The question is at which biaxial strain in the (100) plane the volume per atom of Nb3MoS8 (Cm) reaches 17.702 Å³, within 0.070 Å³, and PBE+D3(BJ) calculations in GPAW 26.7.0 are used to find it. We can run the calculation at -2.4, -1.2, 0, +1.2 and +2.4 % and at no other setting.

At 0 %, the first result is 18.060 Å³. At this point the result is too high. We know that stretching a crystal usually gives it more volume, so the search moves to -1.2 %, and that run gives 17.705 Å³. That is within the tolerance of the target, so the search stops here.